The biaxial strain in the (11-20) plane at which Zn2SeS (P3m1) reaches a target band gap

At which biaxial strain in the (11-20) plane does the band gap of Zn2SeS (P3m1) come to 1.264 eV, within 0.020 eV? Calculations with PBEsol in PySCF are used to answer this. Each structure had first been relaxed with r2SCAN. Calculations are available only at the following settings: 0, +1, +2 and +3 %.

Starting at +1 %, the result is 1.124 eV. The value is too low. As a single run gives no direction, a second is made at +3 %, giving 0.860 eV. The last two runs, joined by a straight line, point to about −0.1 %. The nearest setting that can be used is 0 %, giving 1.254 eV. The result agrees with the target of 1.264 eV within the tolerance, so the search stops here.